## Selection of a crystal by static permittivity from crystals of space group P6_3mc

Which of 10 crystals of space group P6_3mc has a static permittivity of 13.88, within 0.50? The static permittivity is calculated with r2SCAN in the unnamed plane-wave code, one candidate at a time. The table lists the band gap of every candidate, taken from earlier calculations.

```
candidate  band gap (eV)
Al2InN3             1.72
CdS                 1.56
MgS                 4.14
HfSiC2              1.36
ZnS                 2.72
YInCO               1.44
YAlCO               1.67
CuSeCN              2.16
NaSnP               0.88
YGaCO               1.95
```

Previous results on crystals of space group P6_3mc indicate that the static permittivity is mostly lower when the band gap is larger. This trend directs the search. The calculation for MgS comes first and yields 6.26. The result falls short of the target. Next comes ZnS, whose band gap is smaller at 2.72 eV. Result: 8.50. Below target, so the next candidate is Al2InN3, with a smaller band gap of 1.72 eV. It gives 9.50. This is too low, so the next candidate has a smaller band gap: NaSnP, with 0.88 eV. It gives 13.58. With this result inside the tolerance, the crystal is identified and the search is complete after four runs.